The question addressed is which pressure brings the change in volume per atom of NaScO2 (I4_1/amd) to −2.42 %, within 0.20 %. Answers are obtained from SevenNet-l3i5 calculations carried out in SevenNet. Calculations are available only at the following settings: 1.5, 3, 4.5 and 6 GPa.

The initial setting is 4.5 GPa. This gives −3.57 %. The value is too low. Since one run alone does not indicate the direction, a further calculation is performed at 1.5 GPa. It yields −1.27 %. The last two results, joined by a straight line, point to about 3.0 GPa. Calculation at the nearest available setting, 3 GPa, returns −2.45 %. The target of −2.42 % is thereby met within the tolerance, and the search stops here.